The question here is at which share of Y replaced by Sc the volume per atom of YS (rock salt) reaches 18.837 Å³, within 0.200 Å³. We'll answer it with PET-OMAD-S calculations in UPET 0.3.1. The runs are limited to 0, 25, 50, 75 and 100 %, with nothing in between.

At 100 %, the result is 17.023 Å³.

Too low on the first try, and that was at the end of the range, so there is nothing further in that direction. We go to 50 %, which comes out at 18.859 Å³. So we're within the tolerance, and that ends the search.